Here is how I found the biaxial strain in the (010) plane at which Zn2NiCu (Pmmm) has a volume per atom of 12.462 Å³, to within 0.010 Å³. All runs were done with PET-OMat-S in UPET. Runs are possible only at -2.4, -1.2, 0, +1.2 and +2.4 %, so that is the set of settings to choose from.

I started at +1.2 % and got 12.525 Å³. The value so far was too high, and since stretching a crystal usually gives it more volume, the next setting had to lie on the side that corrects this. I chose -1.2 %, which gave 12.421 Å³.

From a linear estimate based on the last two runs, the target should lie near -0.3 %, so I went to the nearest available setting, 0 %, and got 12.467 Å³. Since this lies within the tolerance, the search was complete after three runs.